To find a crystal among 12 crystals that contain zirconium with a Young's modulus of 221.1 GPa to within 10.0 GPa, sequential PET-OMAD-S calculations were carried out in UPET 0.3.1. The formation energy of each candidate, known from earlier calculations, is listed below.

```json
[
  {"candidate": "Zr3Hf3N4 (C2/m)", "formation energy (eV/atom)": -1.6313},
  {"candidate": "ZrNb3CN3 (Amm2)", "formation energy (eV/atom)": -1.2512},
  {"candidate": "ZrTi4Nb3N8 (R3m)", "formation energy (eV/atom)": -1.6636},
  {"candidate": "ZrTa4C5 (R-3m)", "formation energy (eV/atom)": -0.7716},
  {"candidate": "ZrHf3As3C (Amm2)", "formation energy (eV/atom)": -0.9689},
  {"candidate": "ZrSnSe4 (I-4)", "formation energy (eV/atom)": -0.5773},
  {"candidate": "ZrHf5 (P-6m2)", "formation energy (eV/atom)": 0.0104},
  {"candidate": "ZrHf3Si8 (Cm)", "formation energy (eV/atom)": -0.6904},
  {"candidate": "Zr6Al5Ga (C2/m)", "formation energy (eV/atom)": -0.4834},
  {"candidate": "ZrHfTi2Si4Ge4 (C222)", "formation energy (eV/atom)": -0.5637},
  {"candidate": "ScZr3N4 (Pm-3m)", "formation energy (eV/atom)": -2.0375},
  {"candidate": "ZrHfTi2Si3Ge (Pm)", "formation energy (eV/atom)": -0.8488}
]
```

Among crystals that contain zirconium, a higher formation energy had mostly gone with a lower Young's modulus in earlier results, and this was used to select the next candidate. The first candidate was ZrSnSe4, with a calculated Young's modulus of 11.0 GPa. As the result was too low, Zr3Hf3N4 followed, with a lower formation energy of -1.6313 eV/atom. It gave 254.0 GPa. Since the value exceeded the target, the next candidate was chosen with a higher formation energy. The calculation for ZrNb3CN3 (-1.2512 eV/atom) yielded 364.7 GPa. Against the expected tendency, ZrNb3CN3 gave a value further from the target. The formation energy was therefore not the only factor, and the search went on. To lower the result, we selected ZrHf3Si8, whose formation energy of -0.6904 eV/atom was higher, and obtained 222.5 GPa. The search among crystals ended here, as this candidate matched the target within the tolerance.